Our goal here: a mean nearest-neighbour distance of 1.8249 Å for LaAsO4 (I4_1/amd), within 0.0030 Å, by choosing the right pressure. All runs are done with PBE+D3(BJ) in SIESTA 5.4.2. You can pick from 0, 4, 8, 12 and 16 GPa, and no other settings are possible for the runs.

The first setting is 16 GPa, which gives 1.8026 Å.

It helps to remember that pressure usually brings the atoms closer together. Our value is too low, so 8 GPa is the next setting on the right side, and it gives 1.8257 Å. That falls within the tolerance, so the search is finished.